Aim: among 11 crystals of space group Cmcm, find one with a band gap of 5.4 eV (tolerance 0.1 eV). Each candidate is calculated in turn with PBE0@PBE, using GPAW. The crystal structures used here come from relaxations done with PBEsol.

Candidates with their known mean atomic mass:

```
candidate	mean atomic mass (u)
Ga2O3	37.49
Ta3N5	76.61
CsAgCl2	77.92
RbClO4	30.82
AgAuS	112.30
Hf3N2O3	76.44
MgCdHF3	32.45
Li4PbO4	33.22
SrHfO3	62.82
Ag2S	82.60
Zr3N2O3	43.71
```

In earlier results for crystals of space group Cmcm, a smaller band gap was mostly found together with a higher mean atomic mass. This steers the choice. The first crystal calculated is SrHfO3, giving 6.5 eV. Since the last result is too high, tried CsAgCl2 (a higher mean atomic mass, 77.92 u) and got 4.6 eV. From a linear estimate the target should lie at a mean atomic mass of about 71.56 u. The nearest candidate still untried is Hf3N2O3, at 76.44 u, which gives 5.4 eV. This crystal meets the target of 5.4 eV. Search ended after three runs.